### Thickness of a film with (110) faces needed for a given ionisation energy in GaP (zinc blende)

At what thickness of a film with (110) faces does the ionisation energy of GaP (zinc blende) come to 5.333 eV, within a tolerance of 0.004 eV? Calculations with PBEsol in ABINIT are used to find out. All structures were first relaxed with PBE, and the properties were then calculated on those geometries. For this question the available runs cover 5.8, 7.8, 9.7 and 11.7 Å only.

At 5.8 Å, the starting point, the calculation yields 5.438 eV. Too high at the extreme setting, so the next run moves inward. At 7.8 Å the result is 5.393 eV.

The last step went the right way but not far enough, so the next run is at 9.7 Å, further on, and gives 5.345 eV. That moved toward the target without reaching it. Going further, to 11.7 Å, gives 5.336 eV. This meets the target of 5.333 eV within the tolerance, and the search is complete.